## Screening crystals of space group Cm that contain nitrogen for a target minimum direct gap

The search looks among 9 crystals of space group Cm that contain nitrogen for one with a minimum direct gap of 3.51 eV, to within 0.06 eV. Candidates are calculated one after the other with PBEsol in FLEUR MaX-R8.1. Before these calculations, the structures were relaxed with a different method, r2SCAN. Already available for all candidates is the mean atomic mass, listed here:

<table>
<tr><th>candidate</th><th>mean atomic mass (u)</th></tr>
<tr><td>YScIn2N4</td><td>52.4</td></tr>
<tr><td>YScAl2N4</td><td>30.5</td></tr>
<tr><td>ScAlIn2N4</td><td>44.7</td></tr>
<tr><td>YGaIn4N6</td><td>58.5</td></tr>
<tr><td>AlGaIn4N6</td><td>53.3</td></tr>
<tr><td>Y3Sc2In3N8</td><td>50.8</td></tr>
<tr><td>GaAl3N4</td><td>25.8</td></tr>
<tr><td>Al3InN4</td><td>31.5</td></tr>
<tr><td>YSc4InN6</td><td>39.0</td></tr>
</table>

Earlier results for crystals of space group Cm that contain nitrogen show that those with a higher mean atomic mass mostly have a smaller minimum direct gap. This guides the choice of the next candidate.

The search starts with YGaIn4N6, whose minimum direct gap comes out as 0.63 eV. Since the value is too low, the search turns to a lower mean atomic mass, choosing GaAl3N4 (25.8 u). It gives 3.48 eV. Since the value is within the tolerance, this crystal is the answer, and no further crystals need to be checked.